Which pressure gives Nb2SiC (R-3m) the volume per atom we want?

At which pressure does the volume per atom of Nb2SiC (R-3m) reach 13.8 Å³, within 0.1 Å³? I answer this with r2SCAN calculations in VASP 6.6.1. Runs are available at 0, 5, 10 and 15 GPa and at no other setting.

Starting at 0 GPa, I obtain 14.2 Å³. With the value too high, I look at what we know: pressure lowers the volume per atom. This points me to 5 GPa, and that run gives 13.8 Å³. That is within the tolerance, which ends the search.